We want to find the pressure at which YTaO4 (P2/c) attains a lattice parameter c of 5.282 Å, to within 0.006 Å. This is done with a series of calculations using SevenNet-0+D3(BJ) in SevenNet 0.13.0. In answering it, we can draw only on calculations at 0, 5, 10 and 15 GPa, the settings at which runs are possible.

We begin at 0 GPa, where the calculation yields 5.326 Å.

The result up to this point is too high. It is known that pressure usually shortens the lattice parameters, so the setting has to be shifted accordingly, and with 5 GPa the calculation gives 5.284 Å.

With this result inside the tolerance, the search stops, having taken two runs in total.